Finding the share of La replaced by Bi that gives LaInO3 (Pnma) a target density

We search for the share of La replaced by Bi that sets the density of LaInO3 (Pnma) to 8.2 g/cm³ within 0.1 g/cm³. Each run uses LDA in CP2K. Calculations are available only at 0, 25, 50, 75 and 100 %.

We begin with 25 %, which gives 7.7 g/cm³. The result lies below the target. A second run at 75 % is needed to find the direction. It yields 8.7 g/cm³. The last two runs define a straight line. This line meets the target at about 50 %. We use 50 %, the nearest available setting, and obtain 8.2 g/cm³. The target, 8.2 g/cm³, is thus met within the tolerance. In total the search took three runs.

The table below gives every run in chronological order.

| share replaced (%) | density (g/cm³) |
|---|---|
| 25 | 7.7 |
| 75 | 8.7 |
| 50 | 8.2 |